Target: band gap of 1.821 eV for GaN (zinc blende), within 0.005 eV. Setting to vary: strain along [111] under uniaxial stress. Calculations with RPBE in Elk. Note on geometry. Relaxed earlier with PBEsol, a different method. Settings are limited to 0, +0.5, +1 and +1.5 %. Other values cannot be run.

At +1.5 % the value is 1.709 eV. The first run used the setting at one end of the range. Its value was too low. Only settings on one side are left, so +1 % is next. It gives 1.747 eV. A line through the last two points hits the target near +0.03 %. Closest option is 0 %. Got 1.818 eV. Close enough to 1.821 eV. Search done after three runs.